Here the aim is to find, among 10 crystals that contain tin, one with a bulk modulus of 107.9 GPa, within 4.0 GPa. The calculations use MACE-MPA-0 in MACE 0.3.16 and cover one candidate at a time. The following table collects known values. It lists the formation energy of each candidate, as found in earlier calculations.

| candidate | formation energy (eV/atom) |
|---|---|
| SnPb4Te2Se3 (R3m) | -0.480 |
| Cd2GeSn2O8 (C2/m) | -1.524 |
| LaSn4 (Cmcm) | -0.454 |
| GeSnPb5C5 (Cm) | 1.176 |
| Si2SnN4 (Pm) | -0.609 |
| Sn3PbS4 (R-3m) | -0.436 |
| Cd2Cu2Ag2GeSnSe8 (C2) | -0.350 |
| Zr3TiPd4Sn4 (P-43m) | -0.709 |
| Ba3HfSn2O9 (Cmmm) | -2.733 |
| Sc2SiSnO7 (Cm) | -2.925 |

For crystals that contain tin, a higher formation energy mostly goes with a lower bulk modulus. The search uses this as a guide.

The first calculation is for LaSn4. Its bulk modulus is 51.3 GPa.

This is too low. So the next candidate should have a lower formation energy. It is Cd2GeSn2O8, with a formation energy of -1.524 eV/atom. It gives 109.7 GPa.

The value is close enough to 107.9 GPa. This crystal is therefore the answer.